**Identifying a crystal with a given Fermi velocity among crystals of space group Immm**

Which of 8 crystals of space group Immm has a Fermi velocity of 12.3 ×10⁵ m/s (tolerance 0.2 ×10⁵ m/s)? Candidates are evaluated sequentially with PBEsol in Quantum ESPRESSO. Previously calculated volumes per atom for all candidates are as follows.

```
candidate  volume per atom (Å³)
TaNbSi2                  15.375
AgAu2                    16.835
AlRu3                    13.325
VPd2                     13.866
Cu2Pt                    12.646
Fe2Pd                    12.720
TiTaSi2                  14.808
Au2Pt                    16.232
```

Previous results for crystals of space group Immm establish a tendency for the Fermi velocity to be higher where the volume per atom is larger. The search makes use of this. The first candidate, VPd2, gives a Fermi velocity of 4.0 ×10⁵ m/s. The last value lies below the target. Moving to a larger volume per atom, AgAu2 (16.835 Å³) is calculated, and 12.2 ×10⁵ m/s is obtained. As this result lies within tolerance of the target value, this crystal is the one sought.